Target: a minimum direct gap of 0.52 eV, within 0.06 eV. Candidates: 12 crystals of space group R3m. Each is calculated in turn with r2SCAN+D3(BJ) in VASP.

Known mean nearest-neighbour distance, taken from earlier calculations, per candidate:

\begin{tabular}{lr}
\hline
candidate & mean nearest-neighbour distance (Å) \\
\hline
BiSbTe2Se & 3.01 \\
GaAlAs2 & 2.44 \\
GaBPN & 1.77 \\
Al4In3As3P4 & 2.44 \\
GaTlTeSe & 2.64 \\
GaInAs2 & 2.49 \\
W3MoS8 & 2.40 \\
CdPbTe2 & 2.88 \\
Bi2Sb2Te5Se & 3.02 \\
SbAsTe2Se & 2.88 \\
AgBiPCl & 2.71 \\
CSO & 1.30 \\
\hline
\end{tabular}

For crystals of space group R3m, earlier results indicate that the minimum direct gap is mostly smaller where the mean nearest-neighbour distance is larger. The search uses this to decide which candidate to try.

Starting with CdPbTe2 gives a minimum direct gap of 0.98 eV. The result is above the target. Bi2Sb2Te5Se has a larger mean nearest-neighbour distance (3.02 Å) and is tried next. It gives 0.47 eV. This crystal meets the target. Done.